The question is which of 9 crystals of space group P-3m1 has a density of 7.72 g/cm³, within 0.20 g/cm³. I calculated the density with vdW-DF-C09 in SIESTA 5.4.2, one candidate at a time. The table lists the mean atomic mass of each candidate, which was known beforehand:

\begin{tabular}{lr}
\hline
candidate & mean atomic mass (u) \\
\hline
NiPdBi2 & 146 \\
Sc2GeSb2Te7 & 108 \\
Lu2GaInO6 & 63 \\
In2NiPdSn4 & 109 \\
GaSbCl & 76 \\
Ga2Ge2S5 & 49 \\
YAl2Si2 & 40 \\
Sc2Ge2Se5 & 70 \\
ZnNiBi2 & 136 \\
\hline
\end{tabular}

The earlier results for crystals of space group P-3m1 point to a trend: a higher mean atomic mass mostly goes along with a higher density. That's what guides the choice here.

1. The first candidate is Sc2GeSb2Te7, and its density comes out at 5.91 g/cm³.
2. That's below the target. Next is NiPdBi2, whose mean atomic mass is higher at 146 u, and it gives 11.52 g/cm³.
3. A straight-line fit to the last two points suggests a mean atomic mass of about 120 u. That makes In2NiPdSn4 (109 u) the best remaining pick, and it comes out at 7.81 g/cm³.

This crystal fits 7.72 g/cm³, which means the search is over after three runs.